## The pressure at which BN (P-6m2) reaches a desired shear modulus

We look for the pressure that brings the shear modulus of BN (P-6m2) to 112.82 GPa, within 2.00 GPa, using rev-vdW-DF2 calculations in Quantum ESPRESSO. We can compute the crystal only at 0, 1.5, 3 and 6 GPa.

The first run, at 0 GPa, gives 95.11 GPa. No setting lies past the first one, and that first run gives a value that is too low. The search therefore turns to the remaining side and tries 1.5 GPa, which produces 101.60 GPa. Fitting a straight line to the last two runs, we expect the target at about 4.1 GPa. The run at 3 GPa, the nearest setting, returns 107.11 GPa. A linear estimate from the last two results points to about 4.6 GPa. We run the closest setting, 6 GPa, and get 116.33 GPa. The search ends without a match. Settings 3 GPa and 6 GPa sit next to each other and their results enclose the target of 112.82 GPa, but each falls outside the tolerance. The best available is 6 GPa, giving 116.33 GPa. Interpolating linearly between the two puts the target at roughly 4.9 GPa.